For Si3GeC6 (R3m), the pressure is varied until the lattice parameter a reaches 2.808 Å within 0.001 Å. Each run is a rev-vdW-DF2 calculation in VASP. The data set covers 0, 0.5, 1 and 1.5 GPa and no intermediate settings.

First, at 0 GPa: 2.816 Å.

So far the result is too high, and pressure usually shortens the lattice parameters. This points to 0.5 GPa as the next setting. It gives 2.813 Å.

The last two runs, joined by a straight line, point to about 1.33 GPa. The nearest setting available is 1.5 GPa, and it gives 2.808 Å.

With the target of 2.808 Å met within the tolerance, the search ends.